Finding the share of N replaced by S that gives NbN (WC type) a target lattice parameter c

For NbN (WC type), the lattice parameter c should come to 2.9474 Å, within 0.0060 Å. Calculations with MACE-MPA-0 in MACE determine the share of N replaced by S needed. Calculations are available only at the following settings: 0, 5.56, 12.5 and 25 %.

The first run, at 25 %, gives 3.0009 Å. Starting at an extreme setting gave a value above the target. The remaining candidates therefore all lie on one side, and 5.56 % is tried next. The result is 2.9099 Å. The last two runs, joined by a straight line, point to about 13.6 %. The run at 12.5 %, the nearest setting, gives 2.9465 Å. The result is close enough to the target of 2.9474 Å, and the search stops here.

The runs described above are gathered here, with the earliest first.

| share replaced (%) | c (Å) |
|---|---|
| 25 | 3.0009 |
| 5.56 | 2.9099 |
| 12.5 | 2.9465 |